### How the density of YSc4InN6 (Amm2) depends on biaxial strain in the (001) plane

The target is a density of 4.57 g/cm³ for YSc4InN6 (Amm2), within 0.01 g/cm³. I varied the biaxial strain in the (001) plane and calculated each setting with r2SCAN in VASP 6.6.1. Any run would have to use one of -2.4, -1.2, 0, +1.2 and +2.4 %.

At 0 %, the first result is 4.52 g/cm³. The current value is too low. The relevant fact here is that stretching a crystal usually lowers its density. Following it, the next setting is -2.4 %. That run gives 4.62 g/cm³. A straight line through the last two runs reaches the target at about -1.2 %. The nearest available setting is -1.2 %, which gives 4.57 g/cm³. This is close enough to 4.57 g/cm³. The search ends after three runs.

Here are all the runs, in the order I made them.

| strain (%) | density (g/cm³) |
|---|---|
| 0 | 4.52 |
| -2.4 | 4.62 |
| -1.2 | 4.57 |